Which of 10 crystals that contain gallium has a volume per atom of 18.785 Å³, within 0.600 Å³? We calculate the volume per atom for one candidate at a time with revPBE in GPAW 26.7.0. Each candidate's mean atomic mass is already available. The table lists it.

```
candidate           mean atomic mass (u)
ScAlGa2O6 (R3)                        31
GaBPN (P3m1)                          31
GaP (zinc blende)                     50
GaAl3As4 (P-43m)                      56
GaAs (zinc blende)                    72
GaAlN2 (P3m1)                         31
Al2GaInO6 (R3)                        33
Ga3SbAsP (Imm2)                       73
Rb2KGaF6 (Fm-3m)                      39
ScAlGaN3 (Imm2)                       31
```

For crystals that contain gallium, earlier results link a higher mean atomic mass to a larger volume per atom in most cases. The choice of candidates follows this rule.

Starting with GaP, we get 21.682 Å³.

The result exceeds the target. We pick a crystal with a lower mean atomic mass, Rb2KGaF6 at 39 u, and obtain 19.042 Å³.

The result matches the target of 18.785 Å³, so this is the crystal sought. The search ends after two runs.